For SrSe (rock salt), we ask which biaxial strain in the (001) plane gives a minimum direct gap of 3.333 eV, with a tolerance of 0.010 eV, and answer it with mBJ runs in VASP. Structural relaxation was done separately, with PBEsol. Runs can be performed at -3.6, -2.4, -1.2 and 0 %, but not at any intermediate setting.

The first calculation, at -2.4 %, yields 3.430 eV. The value is above the target. A second run at -3.6 % is needed to find the direction, and gives 3.339 eV. The result falls within the tolerance, and no further runs are needed.